### Biaxial strain in the (100) plane and the strain normal to the plane of TiTaO4 (Cmmm): locating a target value

Exercise: at which biaxial strain in the (100) plane does the strain normal to the plane of TiTaO4 (Cmmm) reach 0.22 %, within 0.05 %? We answer this with calculations using SevenNet-0 in SevenNet. The allowed settings are -1, -0.5, +0.5 and +1 %. We cannot run a calculation at any other setting.

The first setting is +1 %. The value there is -0.48 %. We have a value that is too low. It is known that a crystal that is stretched in a plane usually gets thinner across it. This points to +0.5 % as the next setting. That run gives -0.24 %.

Draw a straight line through the last two results. It meets the target near -0.46 %. We run at -0.5 %, the closest setting. The result is 0.25 %. The result lies within the tolerance. We are done after three runs.